Screening crystals that contain tantalum for a target density of states near the Fermi level

Calculations with PBEsol in CP2K 2026.2, done for one candidate at a time, are used to find which of 11 crystals that contain tantalum has a density of states near the Fermi level of 0.94 states/eV per atom, within 0.02 states/eV per atom. Before these calculations, all structures had been relaxed with r2SCAN. The mean atomic mass, already known, is listed for each candidate below.

| candidate | mean atomic mass (u) |
|---|---|
| TaWMo2P4 (Pmm2) | 85.07 |
| TaNb3N4 (C2/m) | 64.46 |
| TaRh6Mo (P-6m2) | 111.80 |
| Ta2W3N5 (Cm) | 98.35 |
| ZrTa2W2C5 (Imm2) | 88.09 |
| Ta2Al3Co (R-3m) | 83.63 |
| TaRu3 (P6_3/mmc) | 121.04 |
| Ta2Nb2CN3 (Cm) | 75.22 |
| Sr2ZrTaO6 (I4/m) | 54.34 |
| TaNbN (Cm) | 95.95 |
| Ta2Al3Ni (R-3m) | 83.59 |

For crystals that contain tantalum, earlier results point to a trend: a higher mean atomic mass mostly comes with a higher density of states near the Fermi level. The choice of candidates follows it. First comes TaNbN, whose density of states near the Fermi level comes out as 0.37 states/eV per atom. This is too low, so a crystal with a higher mean atomic mass comes next: TaRh6Mo, whose mean atomic mass is 111.80 u. It gives 0.69 states/eV per atom. The next candidate, TaRu3, has a higher mean atomic mass (121.04 u), as the last result was too low. It gives 1.27 states/eV per atom. For a target of 0.94 states/eV per atom, the expected mean atomic mass range is 111.80 u to 121.04 u, given the results so far and the rule that steered the search. Among the candidates not yet tried, none lies in it. The closest computed value is 0.69 states/eV per atom, belonging to TaRh6Mo.